For InP (wurtzite), the share of P replaced by Sb is changed until the lattice parameter c is 6.833 Å, within 0.010 Å. All runs are done with HSE06 in the unnamed code. Only the values 0, 5.56, 12.5 and 25 % can be sampled in the calculations.

The first run, at 12.5 %, gives 6.928 Å. The result is above the target. A single run cannot show the direction, so the next run is at 5.56 %. It gives 6.876 Å. Not far enough yet. Continuing in the same direction, the run at 0 % gives 6.831 Å. This value is close enough to the target. The search is complete after three runs. By interpolation, the value would be exactly 6.833 Å at about 0.25 %.